# Searching among films that contain iodine for a given surface energy

The task is to find, among 9 films that contain iodine, a crystal whose surface energy is 0.146 J/m² to within 0.010 J/m². Each candidate is calculated in turn with r2SCAN, using the unnamed plane-wave code. The following table shows the mean nearest-neighbour distance for each candidate, as obtained in earlier calculations.

```
candidate	crystal structure	film	mean nearest-neighbour distance (Å)
NaIO4(001)	I4_1/a	5.7 Å	1.881
CsIBr2(11-20)	R-3m	9.6 Å	2.977
SrBiIO2(100)	Cmcm	8.8 Å	2.454
Rb2SiI5Br(100)	I4mm	7.9 Å	2.845
AgBiAsI(11-20)	R3m	6.2 Å	2.738
AgIO4(001)	I4_1/a	8.8 Å	1.901
BiSb2I2Br(100)	P2_1	8.7 Å	2.820
TlPbI3(110)	Cmcm	8.7 Å	3.124
CuI(110)	zinc blende	12.6 Å	2.562
```

The choice of candidates is guided by earlier results for films that contain iodine, in which a larger mean nearest-neighbour distance mostly comes with a lower surface energy.

Our first choice is BiSb2I2Br(100). Its surface energy is 0.023 J/m². Too low. A crystal with a smaller mean nearest-neighbour distance should bring us closer, so we try CuI(110) with 2.562 Å, which gives 0.142 J/m². This is the crystal we wanted, found after two runs.